# The formation energy of crystals of space group R-3m: a targeted search

We look for a crystal among 13 crystals of space group R-3m whose formation energy is -0.54 eV/atom, to within 0.08 eV/atom. Each candidate is calculated separately with PBEsol, using SIESTA.

Previous calculations provide the mean nearest-neighbour distance of all candidates, and we summarise them in the table that follows.

| candidate | mean nearest-neighbour distance (Å) |
|---|---|
| W4Mo | 2.732 |
| HfSnO4 | 2.183 |
| ZrCrN2 | 2.134 |
| Ag5Pt3 | 2.804 |
| Ge7Se5S2 | 2.772 |
| ZrTiN2 | 2.185 |
| Sc2GeTe | 2.772 |
| Nb4WC5 | 2.206 |
| In6O | 2.392 |
| NaN3 | 1.530 |
| Li4HgP2 | 2.485 |
| NiCu4 | 2.485 |
| InCuO2 | 1.923 |

To guide the choice, we rely on a trend seen in earlier results for crystals of space group R-3m: where the mean nearest-neighbour distance is larger, the formation energy is mostly higher as well.

We start with W4Mo and obtain a formation energy of 0.00 eV/atom. The value exceeds the target. A candidate with a smaller mean nearest-neighbour distance is Li4HgP2 (2.485 Å), and its result is -0.51 eV/atom. The search ends with Li4HgP2, whose value of -0.51 eV/atom meets the target of -0.54 eV/atom, after two runs.